**Tuning the minimum direct gap of SiGe (R-3m) through the biaxial strain in the (11-20) plane**

The task is to find the biaxial strain in the (11-20) plane at which SiGe (R-3m) has a minimum direct gap of 0.83 eV, within 0.01 eV. Calculations with PBEsol, run in GPAW 26.7.0, provide the answer. The available runs cover -1.5, -1, -0.5 and 0 % and nothing in between.

Starting from −1.5 %, the calculation gives 0.75 eV. The search began at one boundary of the settings, where the value proved too low. Moving to the only side left, it tries −1 % and finds 0.79 eV. The last two results, joined by a straight line, suggest about −0.50 %. At −0.5 %, the nearest setting on offer, the value is 0.83 eV. With the target reached within the tolerance, no further runs are needed. In total the search took three runs.